Setting pressure to reach a chosen lattice parameter c in WSe2 (P6_3/mmc)

This brief records a search for the pressure that brings the lattice parameter c of WSe2 (P6_3/mmc) to 12.429 Å, to within 0.010 Å, using LDA as implemented in SIESTA. Calculations are available only at the following settings: 0, 0.5, 1, 1.5 and 2 GPa.

Starting at 0 GPa, the value obtained is 12.665 Å.

At this stage the result is too high. It is known that pressure usually shortens the lattice parameters. The search therefore moves to 0.5 GPa, where the value is 12.594 Å.

A straight line through the last two runs reaches the target at about 1.66 GPa. The nearest available setting, 1.5 GPa, gives 12.483 Å.

From the last two runs, a linear estimate puts the target at approximately 1.99 GPa. The nearest setting that can be used is 2 GPa, which gives 12.431 Å.

The value is sufficiently close to the target of 12.429 Å, and the search is complete after four runs.